### Selecting from crystals of four elements by refractive index at 589 nm

We seek, among 8 crystals of four elements, one with a refractive index at 589 nm of 2.48 (tolerance 0.06). Candidates are calculated one by one with r2SCAN in VASP 6.6.1.

The candidates and their band gaps, as found in earlier calculations, are given in the table.

```
candidate           band gap (eV)
Ba2PdPbO4 (I4/mmm)           0.00
BaPdPb2O4 (I4/mmm)           0.00
LaAl2BiO6 (P-3m1)            2.61
GaCd2AgO4 (Aem2)             0.00
Ti2FeNiO6 (R3)               0.23
Ba2Cu2AsP (P-6m2)            0.00
BaHfN2O8 (P-3m1)             3.73
Zr2HfTiN2 (Amm2)             0.00
```

We are guided by earlier results for crystals of four elements: where the band gap is larger, the refractive index at 589 nm is mostly lower.

Starting with Zr2HfTiN2, the calculated refractive index at 589 nm is 3.18. Too high. We therefore take Ti2FeNiO6, whose band gap is larger (0.23 eV), and obtain 2.49. We have found the crystal matching 2.48, after two runs.